At which share of Al replaced by Ga does Al2O3 (R-3c) reach a transverse speed of sound of 6.29 km/s, within 0.10 km/s? We determine this by PBEsol calculations with VASP 6.6.1. In this protocol, the allowed settings are fixed to 0, 25, 50, 75 and 100 %. Intermediate settings cannot be run.

At 75 %, the first calculation gives 4.26 km/s. The value is below the target. A single run does not show the direction, so we try 50 % next and obtain 4.83 km/s. Since the last step moved toward the target but fell short, we continue in the same direction to 0 %, which yields 6.25 km/s. This lies within the tolerance around the target of 6.29 km/s, so the search ends after three runs.

Below, the runs described in this section are listed in the order in which they were done.

```
share replaced (%)  transverse speed of sound (km/s)
75                                              4.26
50                                              4.83
0                                               6.25
```